# The band gap of SnO2 (rutile) as a function of biaxial strain in the (001) plane, with a search for a target value

The question is which biaxial strain in the (001) plane brings the band gap of SnO2 (rutile) to 1.05 eV within 0.01 eV. I calculate this with PBEsol in Quantum ESPRESSO 7.5. Runs were possible only at -1.5, -1, -0.5 and 0 %, so the answer is limited to these settings.

Starting at -0.5 %, I get 0.96 eV.

As the value is too low and one run leaves the direction open, my second run is at -1 %, with 1.01 eV.

Drawing a straight line through the last two results, I expect the target at about -1.40 %. At -1.5 %, the nearest setting, I get 1.05 eV.

That is close enough to the target of 1.05 eV, and the search ends here.